## The formation energy across crystals of three elements: finding a match to a target

The task is to find, among 12 crystals of three elements, a crystal whose formation energy is −0.975 eV/atom to within 0.070 eV/atom. Candidates are computed one by one with rev-vdW-DF2 in CP2K.

As a guide, the following table lists the mean atomic mass of each candidate, which is known beforehand.

| candidate | structure | mean atomic mass (u) |
|---|---|---|
| Zr2CN | R-3m | 52.12 |
| TaWS4 | P2/m | 82.17 |
| Bi2TeSe2 | R-3m | 140.70 |
| GeSeS | P3m1 | 61.22 |
| WMoSe4 | Pmma | 99.28 |
| MoSnTe4 | P3m1 | 120.84 |
| LuAgSi | P-62m | 103.64 |
| NbS2Cl2 | C2/m | 45.59 |
| ZrTiN2 | P4/mmm | 41.78 |
| TaSnS4 | P-6m2 | 71.32 |
| HfTiN2 | Pmmn | 63.59 |
| CsLiCl2 | P4/nmm | 52.69 |

Earlier results for crystals of three elements show that those with a higher mean atomic mass mostly have a higher formation energy. This guides the choice of the next candidate. The first candidate is Zr2CN, with a formation energy of −1.563 eV/atom. Since this falls short, we choose a candidate with a higher mean atomic mass, namely TaWS4 (82.17 u). Its result is −1.021 eV/atom. This result is within the tolerance of the target value, so the search stops, having needed two runs.